The question is at which pressure the density of CoNi2PdSi8 (Cm) reaches 5.31 g/cm³, within 0.01 g/cm³. We answer it with r2SCAN calculations in VASP 6.6.1. Any run has to use one of 0, 1.5, 3 and 6 GPa. Settings in between are not available.

Run one, at 0 GPa: 5.21 g/cm³. The value so far is too low. Since pressure raises the density, the next setting to try is 3 GPa, and it gives 5.31 g/cm³. The result matches 5.31 g/cm³ within the tolerance, which ends the search after two runs.